Which of 8 crystals that contain zinc has a volume per atom of 22.42 Å³, to within 0.30 Å³? Candidates are calculated one after another with PBEsol in VASP.

The values of the mean atomic mass, known beforehand for all candidates, are given in the table below.

| candidate | structure | mean atomic mass (u) |
|---|---|---|
| BaZnSbF | P4/nmm | 85.9 |
| ZnS | zinc blende | 48.7 |
| Zn2AsP3 | P-3m1 | 49.8 |
| ZnCd2Te3 | Cmmm | 112.2 |
| Mg3ZnS4 | P4mm | 33.3 |
| Zn2CO4 | spinel | 29.5 |
| ZnCu | zinc blende | 64.5 |
| Mg3ZnS4 | I-42m | 33.3 |

Previous results for crystals that contain zinc suggest that the volume per atom is mostly larger when the mean atomic mass is higher, and the candidates are chosen accordingly.

The initial calculation, for Zn2CO4, returns 8.37 Å³. This lies below the target. With its higher mean atomic mass of 85.9 u, BaZnSbF is calculated next and gives 23.58 Å³. Too high, so ZnCu is tried next, with a lower mean atomic mass of 64.5 u. Its result is 20.08 Å³. The search ends here without a match. Judging by the results obtained so far and by the rule that guided the search, the crystal sought should have a mean atomic mass between 64.5 u and 85.9 u, yet none of the candidates not yet computed falls within that interval. The closest value found was that of BaZnSbF, at 23.58 Å³.